### Search over share of In replaced by Al for a chosen density of Ga2In3Sb5 (C2)

SevenNet-l3i5 calculations in SevenNet 0.13.0 are used to find the share of In replaced by Al at which Ga2In3Sb5 (C2) has a density of 5.25 g/cm³, to within 0.05 g/cm³. The available settings are 0, 33.3, 66.7 and 100 %, and no runs can be made at other values.

Starting at 33.3 %, the result is 5.15 g/cm³. The value is below the target, and the direction is not yet known. Second run at 0 % gives 5.38 g/cm³. No available setting is within the tolerance. Between the neighbouring settings 0 % and 33.3 % the result passes 5.25 g/cm³, but neither value is near enough. 33.3 % is closer and gives 5.15 g/cm³. Drawing a straight line between the two results gives about 19 % as the crossing point.